Among 8 crystals that contain zinc, one with a band gap of 0.93 eV within 0.07 eV is sought. Candidates are calculated one after another using revPBE+D3(BJ) in VASP.

Values of formation energy for the candidates, obtained in earlier calculations, are collected in the table below.

```
candidate  structure  formation energy (eV/atom)
MgZnO2          R-3m                      -2.060
MgZnO2          P3m1                      -2.014
MgZnAgSn       F-43m                      -0.012
MgZn5O6         P3m1                      -1.565
ZnHgTeS          R3m                      -0.308
CaZn5O6         P3m1                      -1.554
MgZnO2        Pmn2_1                      -2.011
Cu2ZnSnS4      I-42m                      -0.518
```

Among crystals that contain zinc, a higher formation energy has in earlier results mostly gone together with a smaller band gap, and the selection follows this relation. MgZnO2 (Pmn2_1) is taken first and gives 1.78 eV. This is too high, so a crystal with a higher formation energy is taken next: CaZn5O6, whose formation energy is -1.554 eV/atom. It gives 0.95 eV. This crystal thus meets the target of 0.93 eV within the tolerance and ends the search after two runs.